# Finding the thickness of a film with (111) faces that gives K (bcc) a target mean nearest-neighbour distance

This search asks at which thickness of a film with (111) faces the mean nearest-neighbour distance of K (bcc) reaches 4.4185 Å, within 0.0020 Å. PET-OMAD-S calculations in UPET 0.3.1 answer it. A run is possible at 7.6, 12.2, 16.8 and 21.4 Å, and at no setting in between or beyond.

We start at 16.8 Å and obtain 4.4135 Å. That is too low, and one run does not show which way to go, so a second run follows at 7.6 Å. It gives 4.3823 Å.

The last step goes the wrong way, so the next run moves to the other side, at 21.4 Å. It gives 4.4195 Å. The result is close enough to the target, and no further run is needed.